The aim is to find the biaxial strain in the (001) plane that brings the band gap of Ba2HfTiO6 (P4/mmm) to 1.627 eV, within 0.008 eV. We answer this with PBEsol in VASP. The available settings are limited to 0, +1.2, +2.4 and +3.6 %.

We start at 0 % and obtain 1.790 eV. Because the first run already sits at the end of the available range and its result is too high, the search continues on the one remaining side with +2.4 %, which yields 1.676 eV. The last two runs define a straight line that meets the target at about +3.4 %. We therefore calculate at +3.6 %, the nearest option, which gives 1.624 eV. The result meets the target of 1.627 eV within the tolerance, so the search stops after three runs.